Using PBE0@PBE in GPAW 26.7.0, the minimum direct gap was calculated for one candidate at a time, to find which of 9 crystals of space group Fm-3m reaches 3.684 eV, within 0.100 eV. The crystal structures were relaxed beforehand with PBE, a different method from the one used for the values here. We already know the mean atomic mass for all candidates, as shown below.

```
candidate  mean atomic mass (u)
Rb2TeI6                   117.8
Ba2LuNbO6                  63.9
Rb2TeF6                    45.8
Sr2ZrGeO6                  43.5
Rb2TeBr6                   86.4
Na2YAuCl6                  54.5
Rb2SiF6                    34.8
Rb2TeCl6                   56.8
NaLaSn2O6                  49.5
```

Among crystals of space group Fm-3m, a higher mean atomic mass has mostly gone with a smaller minimum direct gap in earlier results, and the search uses this.

The first candidate is Sr2ZrGeO6, whose minimum direct gap comes out at 6.793 eV. The result lies above the target. We therefore moved to a higher mean atomic mass and tried Ba2LuNbO6 (63.9 u), which gives 5.533 eV. A straight line through the last two results puts the target at a mean atomic mass of about 93.8 u. Of the crystals left, Rb2TeBr6 comes nearest (86.4 u), and it gives 3.602 eV. With 3.602 eV, Rb2TeBr6 lies within tolerance, so the search ends after three runs.